# Matching a chosen elastic constant C12 within a set of crystals of space group P-3m1 that contain oxygen

The question here is which of 11 crystals of space group P-3m1 that contain oxygen has an elastic constant C12 of 116 GPa, within 4 GPa. We calculate the elastic constant C12 one candidate at a time, with MACE-MPA-0 in MACE.

Here is the formation energy for each candidate, as found in earlier calculations.

| candidate | formation energy (eV/atom) |
|---|---|
| Ti2NbO6 | -2.7815 |
| Y2PTe2O | -1.0906 |
| YScTi2O6 | -3.3028 |
| RbAg3O2 | -0.4630 |
| Ba3HfTi2O9 | -3.3185 |
| LaSc2BiO6 | -3.0546 |
| Sc3GaCu4O8 | -2.2350 |
| Pb3SO2 | -0.8353 |
| Ti4In2CO | -1.0412 |
| LaScAl2O6 | -3.2550 |
| AlGaCu2O4 | -1.8271 |

The search draws on a trend seen in earlier results for crystals of space group P-3m1 that contain oxygen: a higher formation energy mostly comes with a lower elastic constant C12.

Our first calculation is for Sc3GaCu4O8, with a result of 79 GPa. Too low, so we pick a candidate with a lower formation energy. LaScAl2O6 has -3.2550 eV/atom and gives 114 GPa. The result lies within the tolerance, which makes this crystal the answer.